**Selecting among crystals that contain silicon by band gap**

The aim here is to find which of 9 crystals that contain silicon has a band gap of 0.46 eV within 0.10 eV, calculating the band gap with WC in Quantum ESPRESSO 7.5 for one candidate at a time. Each structure entered these calculations after a prior relaxation with PBEsol. Each candidate's mean atomic mass, available before the search, appears in the table below.

\begin{tabular}{lrr}
\hline
candidate & structure & mean atomic mass (u) \\
\hline
Si11Ge3 & Imm2 & 37.63 \\
K4SiSnO6 & P2\_1/m & 33.27 \\
Si2Ge & P3m1 & 42.93 \\
CoRu3Si2Ge2 & Pm & 70.45 \\
ZrHfSi2Ge2 & C2 & 78.52 \\
CoPtSi & half-Heusler & 94.03 \\
NiPt3Si4 & Pm & 94.53 \\
Sc2ZnSiO6 & P2\_1/c & 27.94 \\
SnSiO4 & C222\_1 & 35.13 \\
\hline
\end{tabular}

Earlier results for crystals that contain silicon show that those with a higher mean atomic mass mostly have a smaller band gap, and this guided the choice of candidates. The first calculation, for CoPtSi, gives a band gap of 0.00 eV. Being too low, the result leads to ZrHfSi2Ge2, a candidate with a lower mean atomic mass of 78.52 u. Its calculation gives 0.00 eV. To raise the value, the search moves to a lower mean atomic mass and takes CoRu3Si2Ge2 (70.45 u), which gives 0.00 eV. Since the result lies below the target, the next candidate has a lower mean atomic mass. It is Si2Ge, at 42.93 u, and it gives 0.45 eV. That matches 0.46 eV within the tolerance, so this crystal is the one being looked for.